Which strain along [0001] under uniaxial stress gives Hf3Ti2N5 (R-3m) a density of 10.631 g/cm³, within 0.007 g/cm³? Runs with PET-OMat-S in UPET 0.3.1 are carried out until this is settled. The setup permits calculations at -1, 0, +1 and +2 %, and no other values can be chosen.

A first calculation is made at 0 %. The result is 10.673 g/cm³.

The value obtained so far is too high. Since stretching a crystal usually lowers its density, the next run uses +1 %, which gives 10.628 g/cm³.

This agrees with the target of 10.631 g/cm³ within the tolerance, which concludes the search after two runs.